Which of 11 crystals that contain arsenic has a shear modulus of 21 GPa, within 2 GPa? We calculate the shear modulus with PET-MAD-S 1.6 in UPET, one candidate at a time.

For each candidate, the volume per atom is known from earlier calculations, as shown in the table.

| candidate | structure | volume per atom (Å³) |
|---|---|---|
| Ga3AsN2 | Imm2 | 14.435 |
| GaIn3AsN3 | Pm | 16.973 |
| Al2GaSb2As5 | Cm | 25.685 |
| Cs4Ca4SbAs2P | I4mm | 38.170 |
| In5Sb4As | Imm2 | 33.551 |
| Ga2In4Sb3As3 | P3m1 | 29.730 |
| GaIn2SbAs2 | P3m1 | 28.627 |
| BaCd2As2 | P-3m1 | 27.685 |
| Ga3AsPN | Cm | 17.567 |
| Al3GaSbAs2P | Amm2 | 23.778 |
| Ga2AsP | P-4m2 | 21.503 |

For crystals that contain arsenic, a larger volume per atom mostly goes with a lower shear modulus, according to earlier results. This helps us decide which candidate to try.

First we calculate BaCd2As2 and obtain 28 GPa.

We need a lower result, which points to a larger volume per atom. Ga2In4Sb3As3, with 29.730 Å³, gives 24 GPa.

The last two results, joined by a straight line, point to a volume per atom of about 31.264 Å³. Among those left, In5Sb4As is closest at 33.551 Å³. It gives 21 GPa.

That meets the target of 21 GPa within the tolerance, so this is the crystal we wanted.